Goal: a minimum direct gap of 0.646 eV, within 0.080 eV. Candidates: 13 crystals that contain indium. Method: LAK in VASP, one candidate per run. The crystal structures were relaxed beforehand with PBE. We already have the mean atomic mass for all candidates. They are listed here.

| candidate | mean atomic mass (u) |
|---|---|
| Al3In3As5P (P3m1) | 69.25 |
| AlIn4BAs6 (C222) | 78.88 |
| Sc2InN3 (Immm) | 41.13 |
| InAlN2 (Cm) | 42.45 |
| AlInAsP (R3m) | 61.92 |
| KIn2AgSe4 (I-4) | 86.56 |
| Ga3In3Sb5P (Cm) | 99.45 |
| ScGa2In3N6 (P3m1) | 51.08 |
| ScInCu2O4 (P2/m) | 43.86 |
| ScInCu2O4 (P-3m1) | 43.86 |
| GaInAs2 (P-4m2) | 83.60 |
| Al3InO6 (R3) | 29.18 |
| AlGaIn3Sb5 (Cm) | 105.00 |

Among crystals that contain indium, earlier results link mean atomic mass and minimum direct gap: those with a higher mean atomic mass mostly have a smaller minimum direct gap. This helps us pick. We start with ScInCu2O4 (P2/m). The result is 1.735 eV. This is too high. So the next crystal should have a higher mean atomic mass. We take AlInAsP, with mean atomic mass 61.92 u. It gives 1.528 eV. Since the result is too high, we choose a crystal with a higher mean atomic mass. This is GaInAs2, at 83.60 u. Its result is 0.468 eV. A straight line through the last two results puts the target at a mean atomic mass of about 79.96 u. Of the remaining candidates, AlIn4BAs6 comes nearest (78.88 u). It gives 0.658 eV. That matches the target. The search stops here.